This section looks for a longitudinal speed of sound of 4.25 km/s, within 0.09 km/s, among 10 crystals of 5 elements. We compute the longitudinal speed of sound of each candidate separately, with MACE-MPA-0 in MACE.

For each candidate, the mean nearest-neighbour distance is known from earlier work. The table collects these results.

```
candidate           mean nearest-neighbour distance (Å)
BaSrCd2As4O14 (P1)                                 1.85
ZnAlGa3CdO8 (R3m)                                  1.98
Zn4Cd2TeSe2S3 (Cm)                                 2.46
ScAlGaBN4 (Aem2)                                   1.75
Li4GeSn3N4O4 (P1)                                  1.93
NaTaNbAgO6 (R3)                                    2.03
LuYSc2Ta4O16 (C2)                                  1.96
Sc3Zr2HfFeTe2 (Pm)                                 2.80
AlGaInSbAs2 (C2)                                   2.56
Y2Re4SiGeC2 (Amm2)                                 2.21
```

The choice follows a trend seen in earlier results for crystals of 5 elements. Those with a larger mean nearest-neighbour distance mostly have a lower longitudinal speed of sound.

First comes Li4GeSn3N4O4. Its result is 5.10 km/s. The value exceeds the target. A larger mean nearest-neighbour distance is called for. Y2Re4SiGeC2 has 2.21 Å and gives 4.79 km/s. By a straight line through the last two results, the target needs a mean nearest-neighbour distance of about 2.70 Å. We pick Sc3Zr2HfFeTe2, whose mean nearest-neighbour distance of 2.80 Å is closest. It gives 4.26 km/s. This is the crystal that was looked for. The search took three runs.